Here the question is at which share of Se replaced by S the formation energy of La2Se2O (P2_1/c) comes to -2.638 eV/atom (within 0.005 eV/atom). Calculations with MACE-MPA-0 in MACE provide the answer. Runs are available at 0, 12.5, 62.5, 87.5 and 100 % and at no other settings.

A first run at 62.5 % returns -2.702 eV/atom.

Since the result is too low and one run alone does not show the direction, a second run followed at 87.5 %. It yields -2.734 eV/atom.

Following a straight line through the two most recent runs, we expect the target around 12 %. At 12.5 %, the nearest available setting, we obtain -2.652 eV/atom.

Since the previous step had not gone far enough, we moved further in the same direction, to 0 %, which gives -2.639 eV/atom.

This meets the target of -2.638 eV/atom within the tolerance, which concludes the search.

The table below lists all of the runs described above, in the order in which they were carried out.

| share replaced (%) | formation energy (eV/atom) |
|---|---|
| 62.5 | -2.702 |
| 87.5 | -2.734 |
| 12.5 | -2.652 |
| 0 | -2.639 |